Volume per atom of ZnCdTe2 (P-4m2) as a function of biaxial strain in the (001) plane

Sought: the biaxial strain in the (001) plane that gives ZnCdTe2 (P-4m2) a volume per atom of 29.5 Å³, within 0.1 Å³. All runs were made with LDA in GPAW. No settings other than 0, +1.2, +2.4 and +3.6 % were considered in the calculations.

The search is started at +3.6 %, where 30.2 Å³ is obtained. The next run used +1.2 %, which gave 29.8 Å³. This setting was chosen on the side indicated by physics, since stretching a crystal usually gives it more volume and the preceding value was too high. By a linear estimate from the last two runs, the target lies at about −0.6 %. The run is made at the nearest available setting, 0 %, and gives 29.5 Å³. This value lies within the tolerance, so the search was concluded after three runs.

The runs are summarized in the following table in the order in which they were made.

```
strain (%)  volume per atom (Å³)
3.6                         30.2
1.2                         29.8
0                           29.5
```